This search looks among 12 films with (010) faces for one with an ionisation energy of 3.85 eV, within 0.10 eV. Candidates are calculated one by one with PBE in VASP. We start from known values of the mean nearest-neighbour distance. Earlier calculations give them for all candidates, as listed below.

| candidate | crystal structure | film | mean nearest-neighbour distance (Å) |
|---|---|---|---|
| NbBiO4(010) | P2/c | 5.7 Å | 1.959 |
| Al5GaSb6(010) | Cm | 6.6 Å | 2.692 |
| LaBO3(010) | P2_1/m | 5.1 Å | 1.567 |
| Bi2Sb2Te3Se3(010) | Cm | 6.3 Å | 2.732 |
| Si2GeN4(010) | P2_1/m | 4.5 Å | 1.706 |
| CdSb4(010) | P2_1/c | 12.1 Å | 2.866 |
| AlIn2As3(010) | Cc | 19.2 Å | 2.539 |
| GaIn3Sb4(010) | Cm | 9.2 Å | 2.778 |
| Ca4TeCI2(010) | C2/m | 4.2 Å | 2.618 |
| Sc4InN5(010) | Immm | 4.6 Å | 2.173 |
| HfGeN2O(010) | Cc | 12.5 Å | 1.827 |
| KSb2(010) | C2/m | 8.4 Å | 3.083 |

For films with (010) faces, earlier results link the mean nearest-neighbour distance and the ionisation energy. A larger mean nearest-neighbour distance mostly means a lower ionisation energy. The choice of candidates follows this rule.

1. We start with AlIn2As3(010), which gives 4.99 eV.
2. The value exceeds the target. KSb2(010), whose mean nearest-neighbour distance is larger at 3.083 Å, is calculated next. It gives 3.91 eV.

The result is close enough to the target of 3.85 eV. This crystal is the answer, found after two runs.